The aim was to find the biaxial strain in the (001) plane at which Zn3CdTe2Se2 (Pm) attained a mean nearest-neighbour distance of 2.5523 Å within 0.0020 Å. Calculations were performed with r2SCAN in VASP. Only the settings -2.4, -1.2, 0, +1.2 and +2.4 % were available for the calculations.

The search began at 0 %, which gave 2.5343 Å.

The next step followed from the fact that stretching a crystal usually moves its atoms apart. Given that the value so far was too low, +1.2 % was evaluated and produced 2.5426 Å.

A straight line through the last two runs reached the target at about +2.6 %. The nearest available setting, +2.4 %, gave 2.5511 Å.

With this value within the tolerance, the search ended.